At what share of Ga replaced by Al does the Poisson's ratio of MgGa4CdO8 (F-43m) reach 0.3396, within 0.0005? Calculations with SevenNet-0 in SevenNet 0.13.0 answer this. No setting other than 25, 50, 75 and 100 % is open for a run.

The first run, at 100 %, gives 0.3302. An extreme setting was tried first. The value it gave was too low. Only one direction is left open. With 50 %, the value is 0.3359. A straight line through the last two runs reaches the target at about 18 %. The nearest available setting is 25 %. It gives 0.3395. The result meets the target within the tolerance. No further runs are needed.

The complete set of runs is tabulated here in sequence.

| share replaced (%) | Poisson's ratio |
|---|---|
| 100 | 0.3302 |
| 50 | 0.3359 |
| 25 | 0.3395 |